Calculations with optB88-vdW in VASP 6.6.1 were used to find the pressure at which the Fermi velocity of PtTeS (P3m1) is 4.53 ×10⁵ m/s, within 0.01 ×10⁵ m/s. The input structures are r2SCAN+D3(BJ)-relaxed. There are no runs outside 0, 0.5, 1 and 1.5 GPa, so intermediate settings cannot be checked.

A first run at 1.5 GPa yields 4.67 ×10⁵ m/s.

Result of the first run is too high, and it was taken at the outermost setting. The search therefore continues on the only side left, with 1 GPa, giving 4.63 ×10⁵ m/s.

Fitting a line through the last two results puts the target near −0.25 GPa. I ran the nearest setting, 0 GPa: 4.53 ×10⁵ m/s.

That is close enough to 4.53 ×10⁵ m/s to be within the tolerance, so no further runs are needed.